### Selection of a crystal from films that contain nitrogen by its minimum direct gap

Among 12 films that contain nitrogen, one with a minimum direct gap of 1.8 eV is sought. The tolerance is 0.1 eV. Calculations use r2SCAN in the unnamed plane-wave code and cover one candidate per run.

The mean nearest-neighbour distance of each candidate is known from earlier calculations. The values are listed below.

```
candidate        crystal structure    film  mean nearest-neighbour distance (Å)
Al2InN3(11-20)                P3m1   9.8 Å                                 1.89
Al2GaIn3N6(010)                 Cm   5.0 Å                                 1.90
YSc4N5(100)                   C2/m  14.1 Å                                 2.15
ScInN2(11-20)                 P3m1   3.6 Å                                 2.02
GaAgBrN(11-20)                 R3m   5.0 Å                                 2.08
Ge3N4(0001)                 P6_3/m   7.7 Å                                 1.79
SiGeSnN4(010)               P2_1/m   7.9 Å                                 1.77
InN(11-20)                wurtzite   5.4 Å                                 2.09
Si3N4(0001)                 P6_3/m   4.4 Å                                 1.66
AlBN2(010)                  Pmc2_1  15.1 Å                                 1.66
ScN(001)                 rock salt   8.9 Å                                 2.18
Lu2YN3(010)                   Immm   4.8 Å                                 2.23
```

Among films that contain nitrogen, a larger mean nearest-neighbour distance mostly goes with a smaller minimum direct gap. Earlier results show this. The search uses it as a guide.

Run 1: ScN(001). Result: 0.5 eV. The result falls short. The search moves to a smaller mean nearest-neighbour distance. The candidate is Ge3N4(0001), at 1.79 Å. The result is 1.2 eV. The value lies below the target. So the next candidate should have a smaller mean nearest-neighbour distance. Si3N4(0001) is chosen, at 1.66 Å. Its result is 1.8 eV. The condition is fulfilled by this crystal. No further candidates are examined.